Which of 11 films with (010) faces reaches an electron affinity of 3.666 eV, within 0.100 eV? PBE0@PBE calculations in GPAW test one candidate at a time. Before these calculations, the crystal structures had been relaxed with PBE.

The table lists the band gap of each candidate, as known from earlier calculations.

```
candidate,crystal structure,film,band gap (eV)
Zn2CdSe3(010),Imm2,18.7 Å,2.693
YTaO4(010),P2/c,16.6 Å,6.733
Ge5Te3SeS(010),Cm,4.1 Å,2.069
ZrO2(010),P2_1/c,7.9 Å,4.301
Li2AgBr3(010),C2/m,18.0 Å,4.557
AlGa4As5(010),Cm,4.1 Å,2.973
RuP4(010),P-1,13.2 Å,1.419
Al2AsP(010),Cm,11.9 Å,2.457
CaF2(010),–,"8 Å, F at the surface",8.719
GeSnO4(010),P2_1/c,7.0 Å,3.869
TaAlO4(010),Pbcn,17.1 Å,5.873
```

Since a larger band gap has mostly meant a smaller electron affinity for films with (010) faces in earlier results, the next candidate is picked by its band gap. First up is AlGa4As5(010), at 3.104 eV. To go up, the next choice is Ge5Te3SeS(010), whose band gap of 2.069 eV is smaller. It gives 3.425 eV. The result is too low. Next comes RuP4(010), whose band gap is smaller (1.419 eV). It gives 4.547 eV. Search closed without a match. The results so far and the search rule place the wanted crystal at a band gap between 1.419 eV and 2.069 eV, but none of the untried candidates falls in that range. The closest result was that of Ge5Te3SeS(010), at 3.425 eV.